For MnFe2 (CdI2 type) we are looking for the biaxial strain in the (0001) plane that gives a maximum atomic spin moment of 2.050 μB, with a tolerance of 0.004 μB. The calculations use WC in FLEUR MaX-R8.1. These calculations use structures that were relaxed with a different method, PBE. The list of possible settings is short: -1.5, -0.75, 0, +0.75 and +1.5 %. Nothing outside that list can be run.

We begin at 0 %, which gives 2.070 μB. The result is too high, and we need a second point to know which way to move. At -0.75 % we get 2.049 μB. That is within the tolerance, and the search stops after two runs.